I wanted one of 10 crystals that contain indium with a volume per atom of 24.834 Å³, within 0.500 Å³. The candidates were calculated one by one with PET-MAD-S 1.6 in UPET.

The mean atomic mass is already known for every candidate:

| candidate | structure | mean atomic mass (u) |
|---|---|---|
| InI | CsCl type | 121 |
| Ga5InSb6 | Cm | 99 |
| In5As2P2N | R3m | 80 |
| InAuPd | half-Heusler | 139 |
| ScAl2InO6 | P-3m1 | 31 |
| InBP2 | P3m1 | 47 |
| AlIn2P3 | Imm2 | 58 |
| AlGaInSb3 | Imm2 | 96 |
| AlGaInBP4 | Pm | 43 |
| K3NaAl2In2 | P-4m2 | 53 |

What helps here is that, in earlier results for crystals that contain indium, a higher mean atomic mass has mostly come with a larger volume per atom. So the mean atomic mass can guide which one to check.

AlIn2P3 comes first, at 23.835 Å³. Too low. Moving to a higher mean atomic mass, the next candidate is In5As2P2N (80 u), which gives 24.518 Å³. This crystal fits 24.834 Å³, which means the search is over after two runs.